We wanted to find the share of Pb replaced by Sn at which Pb3O4 (P4_2/mbc) had a volume per atom of 16.554 Å³, give or take 0.100 Å³. For that we ran PBEsol in VASP. Only the settings 0, 16.7, 66.7, 75 and 100 % are admissible for the calculations.

To begin with we ran at 16.7 %, and the result was 18.004 Å³. Since the result was too high and one run said nothing about the direction, the next run went at 66.7 %. It came out at 17.698 Å³. The direction was right, but we had not gone far enough. We continued to 75 %, which came out at 17.420 Å³. Since the last step had not gone far enough, we went on past it to 100 %. That gave 16.599 Å³. This result was close enough to the target of 16.554 Å³, and the search ended after four runs.